Matching a density specification within crystals that contain tungsten

This memo reports a search among 16 crystals that contain tungsten for one with a density of 8.38 g/cm³, to within 0.40 g/cm³. Candidates are calculated one after another with PET-OMAD-S using UPET.

Already available for all candidates is the mean atomic mass, shown below.

| candidate | mean atomic mass (u) |
|---|---|
| Nb2WMoAs4 (Pmm2) | 96 |
| Sr3CaZn2W2O12 (P1) | 50 |
| W5Si3 (I4/mcm) | 125 |
| WO3 (P-42_1m) | 58 |
| HfWC2 (Fd-3m) | 97 |
| HfWO5 (I4mm) | 63 |
| W5MoN6 (P-6m2) | 92 |
| NbWO5 (Amm2) | 51 |
| WMo3N4 (P-6m2) | 66 |
| AgW2O6 (Fm-3m) | 64 |
| W2Si3Ge (Cm) | 87 |
| CrW2O9 (P-3m1) | 47 |
| ZrWO5 (Pmn2_1) | 51 |
| NbW2 (cubic Laves) | 154 |
| BaWMoPbO8 (I-4) | 63 |
| WSiC2 (I-42d) | 59 |

Earlier results for crystals that contain tungsten show that those with a higher mean atomic mass mostly have a higher density. This guides the choice of candidates. Run 1: W5MoN6, with 15.10 g/cm³. Next, CrW2O9, picked for its lower mean atomic mass of 47 u because the last value was too high. It returns 6.01 g/cm³. A straight line through the last two results puts the target at a mean atomic mass of about 59 u. Of the remaining candidates, WSiC2 comes nearest (59 u), and it gives 8.47 g/cm³. That matches the target of 8.38 g/cm³, and the search ends after three runs.